# A search for a target effective hole mass of NiPSe3 (R-3) by adjusting the biaxial strain in the (0001) plane

At which biaxial strain in the (0001) plane does the effective hole mass of NiPSe3 (R-3) come to 1.25 mₑ, within 0.01 mₑ? This is answered with calculations using r2SCAN+rVV10 in VASP. At settings other than -1.5, -0.75, 0, +0.75 and +1.5 %, no runs could be done.

We start at 0 %, which gives 1.16 mₑ. This is too low, and one run does not show which way to go, so a second run is made at +0.75 %. It gives 1.20 mₑ. From a straight line through the last two runs, the target should be reached near +1.69 %. The run at +1.5 %, the nearest available setting, gives 1.25 mₑ. The difference from the target is within the tolerance, and the search was complete after three runs.